Consider 13 films that contain lithium. Using HSE06 in VASP 6.6.1, we calculate the ionisation energy candidate by candidate until one reaches 7.6 eV within 0.1 eV. Before these calculations, the structures were relaxed with PBEsol, a different method.

From earlier calculations we have the band gap for each candidate. These values are shown below.

| candidate | crystal structure | film | band gap (eV) |
|---|---|---|---|
| Li2AgCl3(010) | Immm | 13.1 Å | 4.447 |
| LiMgAs(100) | P4/nmm | 11.8 Å | 0.236 |
| Li9AgO5(311) | – | 14 Å, Ag at the surface | 2.070 |
| LiAlH4(110) | P-43m | 14.2 Å | 4.644 |
| KNaLi2Te2(110) | Pmma | 4.6 Å | 2.805 |
| Li4NF(001) | I4_1/a | 7.4 Å | 1.563 |
| Li2O(311) | – | 14 Å, Li at the surface | 3.899 |
| Na2LiBi(10-10) | – | 9 Å, Li at the surface | 0.325 |
| KLi3Mg4N4(101) | – | 12 Å, K at the surface | 0.430 |
| Li3Bi(0001) | P6_3/mmc | 4.2 Å | 1.340 |
| LiBeAs(100) | P4/nmm | 7.5 Å | 1.942 |
| LiNbS2(11-20) | P6_3/mmc | 8.3 Å | 0.649 |
| LiInTe2(11-20) | P3m1 | 11.3 Å | 1.709 |

For films that contain lithium, earlier results indicate that band gap and ionisation energy mostly rise together: those with a larger band gap tend to have a higher ionisation energy. We let this steer the search. We start with LiNbS2(11-20), for which the calculation gives 4.4 eV. Since the result is too low, we choose Li2O(311), whose band gap of 3.899 eV is larger. The calculation gives 5.1 eV. That falls short, so we pick a candidate with a larger band gap, namely LiAlH4(110) (4.644 eV), which yields 7.6 eV. We have therefore found the crystal we were looking for, after three runs in total.